**The biaxial strain in the (001) plane that gives Nb3VO8 (P2/m) a chosen volume per atom**

For Nb3VO8 (P2/m), the volume per atom depends on biaxial strain in the (001) plane. The aim is a value of 11.81 Å³, within 0.02 Å³. The calculations are done with SevenNet-0 in SevenNet. The settings at which a calculation may be performed are restricted to -4.5, -3, -1.5 and 0 %.

A first calculation at 0 % gives 12.29 Å³. So far the result was too high. It is known that stretching a crystal usually gives it more volume. That pointed to -3 % as the next setting. The run gave 12.00 Å³. The last two runs give a straight line. That line hits the target at roughly -5.0 %. So the next run is at -4.5 %. It yields 11.82 Å³. The target is met within the tolerance. That ends the search after three runs.